This search looks for the biaxial strain in the (0001) plane that brings the band gap of AlGa2AsP2 (P3m1) to 1.467 eV, to within 0.030 eV, using r2SCAN calculations in GPAW. The crystal structures were relaxed beforehand with a different method, PBE. Runs are available only at the following settings: -3.6, -2.4, -1.2 and 0 %.

The search starts at -2.4 %, where the result is 1.407 eV.

This is too low, and one run does not show which way to go. A second run at -1.2 % gives 1.576 eV. Between -2.4 % and -1.2 % the result passes the target of 1.467 eV, but both values stay outside the tolerance and no further setting is available. The best result is 1.407 eV, at -2.4 %. A straight line through the two results reaches the target at about -2.0 %.